Locating a crystal with a given band gap among crystals of four elements

Here the search runs over 15 crystals of four elements, seeking a band gap of 3.14 eV within 0.09 eV. We compute one candidate at a time, with mBJ in VASP. Before these calculations, the structures were relaxed using PBE, which is not the method used for the values here.

We already have the mean atomic mass for all candidates. These values are listed here.

```
candidate     structure  mean atomic mass (u)
InAgSeS      I2_12_12_1                  83.4
MgZn2CdTe4           Pm                  97.2
LiTa2HO6             R3                  46.6
ZrTiGe2O6          Pmm2                  38.0
Cd4Hg2Se5S         P3m1                 106.5
Ti2SnPb3O9           Pm                  65.3
Hf2SiGeO8          Immm                  48.8
PbSbAsO6           P312                  55.5
ZnCdSnO4           Pmma                  51.5
YAlGa2N4             Pm                  38.9
TaPb2BiO6          Amm2                  90.0
Al2GaIn2Sb5          Cm                  96.2
Cs4GaB3Se12          P1                  79.1
Li2NbBiO6            R3                  41.2
Li3PSe2S2         P-42m                  34.2
```

The choice is guided by what earlier results show for crystals of four elements, namely that a higher mean atomic mass mostly comes with a smaller band gap.

Our first choice is TaPb2BiO6. Its band gap is 2.73 eV. The result lies below the target. We therefore move to Cs4GaB3Se12, with a lower mean atomic mass of 79.1 u, and obtain 2.36 eV. The result for Cs4GaB3Se12 moved away from the target, against the rule of thumb, so the mean atomic mass is evidently not all that counts. We continue the search. To bring the value up, we pick PbSbAsO6, whose mean atomic mass of 55.5 u is lower. This yields 3.18 eV. This result is within the tolerance of the target value, so the search stops, having needed three runs.